The question here is which strain along [0001] under uniaxial stress gives Zn5SeS4 (R3m) a minimum direct gap of 1.619 eV, to within 0.010 eV. Calculations with PBEsol, run in VASP, are used to answer it. Calculations are available only at the following settings: -2, -1, 0, +1 and +2 %.

A first calculation at 0 % returns 1.554 eV. The value is too low so far. To learn how it responds, the next run is at -2 %, giving 1.671 eV. A straight line through the last two runs reaches the target at about -1.1 %. The nearest available setting is -1 %, which gives 1.616 eV. That is within the tolerance, and no further run is needed.